Determination of the share of Pb replaced by Sr that gave PbS (rock salt) the wanted band gap

The task was to find the share of Pb replaced by Sr at which the band gap of PbS (rock salt) reached 0.808 eV, within 0.040 eV. This was determined with r2SCAN calculations in VASP. Only the settings 0, 25, 50, 75 and 100 % were available for runs.

The starting point was 100 %. The result was 2.904 eV. The initial setting was at one end of the range, and the result was too high. All remaining candidates lay on one side of it. The next run used 75 % and gave 1.763 eV. A straight-line estimate through the last two results gave roughly 54 %. Rounded to the nearest available setting, 50 %, this yielded 1.220 eV. A linear estimate from the last two results put the target at about 31 %. The run was made at 25 %, the closest setting, and gave 0.795 eV. This was within the tolerance, and the search ended after four runs.

All runs from the steps above were collected in the table below, earliest first.

| share replaced (%) | band gap (eV) |
|---|---|
| 100 | 2.904 |
| 75 | 1.763 |
| 50 | 1.220 |
| 25 | 0.795 |